Question: which of these 13 crystals that contain carbon reaches a basal-plane Drude plasma energy of 6.5 eV, within 0.2 eV? We answer it with PBEsol in VASP 6.6.1, one candidate per run. For each candidate, the Fermi velocity is known from earlier work. Here are the values.

\begin{tabular}{lr}
\hline
candidate & mean Fermi velocity (×10⁵ m/s) \\
\hline
HfTiAsC (P4/mmm) & 5.44 \\
NbCrC (P3m1) & 3.80 \\
ScC2 (P6/mmm) & 6.51 \\
TiWCN (P4/mmm) & 7.03 \\
HfCrC (P3m1) & 2.05 \\
ZrNbCN (P3m1) & 4.87 \\
Hf2GaC (R-3m) & 6.13 \\
HfNbC2 (P4/mmm) & 7.10 \\
NbAlPC (P3m1) & 5.35 \\
Zr2CN (P-3m1) & 4.87 \\
Hf2InC (R3m) & 6.21 \\
TiMoC (R3m) & 2.64 \\
ZrTaCN (R3m) & 7.67 \\
\hline
\end{tabular}

We use a trend from earlier results. In crystals that contain carbon, a higher Fermi velocity usually comes with a higher basal-plane Drude plasma energy. First we calculate NbCrC. Its basal-plane Drude plasma energy is 4.1 eV. The result is too low. Next comes a crystal with a higher Fermi velocity. We take Hf2InC (6.21 ×10⁵ m/s) and get 4.7 eV. The value is below the target. So the next crystal should have a higher Fermi velocity. ZrTaCN has 7.67 ×10⁵ m/s, and it gives 7.3 eV. A straight line through the last two results puts the target at a Fermi velocity of about 7.22 ×10⁵ m/s. Of the crystals left, HfNbC2 comes nearest, with 7.10 ×10⁵ m/s. It gives 5.9 eV. Result of the search: none. The wanted crystal should have a Fermi velocity above 7.10 ×10⁵ m/s and below 7.67 ×10⁵ m/s. This follows from the search rule and the results so far. But no candidate we have not yet tried is in that range. The closest we got was 5.9 eV, for HfNbC2.